Here we search for the biaxial strain in the (001) plane that brings the strain normal to the plane of NbMoSi2Ge2 (Pm) to -0.471 % within 0.070 %, using PBE in CP2K 2026.2. The available settings are -1.5, -0.75, +0.75 and +1.5 %, and no others can be used for a run.

Our first calculation is at -1.5 %. It gives 0.709 %.

The current value is too high, and since a crystal that is stretched in a plane usually gets thinner across it, we choose -0.75 % for the next run. It yields 0.348 %.

Drawing a straight line through the last two points, we expect the target at about +0.95 %. At +0.75 %, the nearest setting we can use, the result is -0.349 %.

The direction was right, the step too short. At +1.5 %, further on, the result is -0.686 %.

The settings +0.75 % and +1.5 % are neighbours, and -0.471 % lies between their results. Since neither is close enough, we report +0.75 % as the nearest, with -0.349 %. A straight line between the two results would give -0.471 % at about +1.02 %.